# BiIO (P4/nmm): biaxial strain in the (001) plane required for a target minimum direct gap

We seek the biaxial strain in the (001) plane at which the minimum direct gap of BiIO (P4/nmm) reaches 2.43 eV within 0.02 eV, using calculations with HSE06@PBE in GPAW. Before the calculations, each structure was relaxed with PBE+D3(BJ). The accessible settings are limited to -0.8, 0, +0.8 and +1.6 %.

At 0 %, the first run yields 2.55 eV.

The value is too high. Since a single run gives no direction, a second run follows at +0.8 %, giving 2.42 eV.

The result matches the target of 2.43 eV within tolerance, and no further runs are needed.

Interpolation between the runs places exactly 2.43 eV at about +0.738 %.